Screening crystals that contain zirconium for Debye temperature

Which of 10 crystals that contain zirconium has a Debye temperature of 385 K, within 9 K? The Debye temperature is calculated with r2SCAN in VASP, one candidate at a time.

Earlier calculations provide the mean nearest-neighbour distance of all candidates. They are listed here.

| candidate | structure | mean nearest-neighbour distance (Å) |
|---|---|---|
| ZrMoSi | Pnma | 2.600 |
| ZrSeO | P4/nmm | 2.432 |
| ZrHfC2 | P4/mmm | 2.337 |
| ZrAl2B6 | R-3m | 1.985 |
| ZrPdSi | Pnma | 2.578 |
| ZrAlCu2 | Heusler | 2.686 |
| ZrPtSi | Pnma | 2.579 |
| BaSrZr2O6 | P4/mmm | 2.253 |
| ZrCo2Sn | Heusler | 2.712 |
| ZrSe | NiAs type | 2.755 |

Among crystals that contain zirconium, a larger mean nearest-neighbour distance has mostly gone with a lower Debye temperature in earlier results. The search uses this to pick the next candidate.

The search starts with ZrAl2B6, which gives 867 K. The result exceeds the target. ZrSe, whose mean nearest-neighbour distance is larger at 2.755 Å, follows and gives 391 K. This is the crystal that was looked for, and the search ends.